## Finding the thickness of a film with (101) faces that gives ZrO2 (P4_2/nmc) a chosen electron affinity

Let us ask at what thickness of a film with (101) faces the electron affinity of ZrO2 (P4_2/nmc) equals 3.434 eV, allowing a tolerance of 0.003 eV. The answer comes from calculations with LDA, made in SIESTA 5.4.2. The structures used here are not relaxed with the present method but had been relaxed earlier with r2SCAN. For this question the available settings are 5.9, 8.8, 11.8 and 14.7 Å, and the answer must be drawn from among them.

The first run, at 11.8 Å, gives 3.426 eV.

That lies below the target, but from one point we cannot yet tell the direction. A second run at 14.7 Å gives 3.433 eV. The result meets the target of 3.434 eV within the tolerance, which ends the search after two runs.